For Zn2NCl (R3m), the question is which biaxial strain in the (0001) plane gives a minimum direct gap of 0.337 eV, within 0.007 eV. Calculations with r2SCAN+rVV10, run in VASP, are used to answer it. All structures were first relaxed with PBE+D3(BJ). Only then were the listed properties calculated, with a different method. The data set covers the settings -2, -1, 0, +1 and +2 % and no others.

The search starts at -1 %, and the value there is 0.242 eV. Too low so far. A second point is needed to see the direction, and the run at +1 % gives 0.315 eV. Drawing a straight line through the last two points gives about +1.6 % for the target. The nearest setting we can use is +2 %. It gives 0.335 eV. This meets the target within the tolerance, and the search stops after three runs.